**Finding the thickness of a film with (110) faces that gives MgO (rock salt) a target band gap**

For MgO (rock salt), we search for the thickness of a film with (110) faces that gives a band gap of 2.623 eV within 0.009 eV, using r2SCAN+rVV10 in VASP. All structures use geometries that PBEsol relaxed beforehand. The data set contains runs at 4.5, 8.9, 13.4 and 17.9 Å only.

We start at 4.5 Å and obtain 1.793 eV. A value that is too low at the outermost setting leaves only one direction open. The search therefore tries 8.9 Å next and obtains 2.558 eV.

The value moves toward the target without reaching it. We continue to 17.9 Å and obtain 2.640 eV. The target lies between the results at 8.9 Å and 17.9 Å, so the next run goes to 13.4 Å, between them. It gives 2.618 eV. That matches the target of 2.623 eV within the tolerance, and the search ends after four runs.